For VPtTe4 (P2/m), the biaxial strain in the (001) plane is to be found at which the density of states near the Fermi level equals 0.636 states/eV per atom within 0.004 states/eV per atom. To this end, a series of calculations is performed in SIESTA 5.4.2 with LDA. The calculations were performed on crystal structures that had first been relaxed with PBE+D3(BJ). Runs were possible at -2, -1, 0, +1 and +2 % only, and the discussion below is confined to these settings.

Beginning at 0 %, the first run returns 0.661 states/eV per atom.

Because the value is too high and one run does not show which way to move, a second setting, −1 %, is tried. The result there is 0.636 states/eV per atom.

As this value is within the tolerance of the target, the search is concluded, having required two runs in total.